The question is which share of La replaced by Sc gives LaP (rock salt) a volume per atom of 19.284 Å³, with a tolerance of 0.500 Å³. PET-OMAD-S calculations in UPET 0.3.1 settle it. The available settings are 0, 25, 50, 75 and 100 %. No other setting can be run.

At 75 %, the first calculation gives 20.628 Å³. The value is too high. One run gives no direction, so the next run is at 25 %, giving 25.136 Å³. A straight line through the last two runs reaches the target at about 90 %. The nearest available setting, 100 %, gives 18.048 Å³. Between the adjacent settings 75 % and 100 % the result crosses 19.284 Å³, but neither lands within the tolerance, so no available setting fits. The nearest result is 18.048 Å³, from 100 %. A straight line through both results meets the target at roughly 88 %.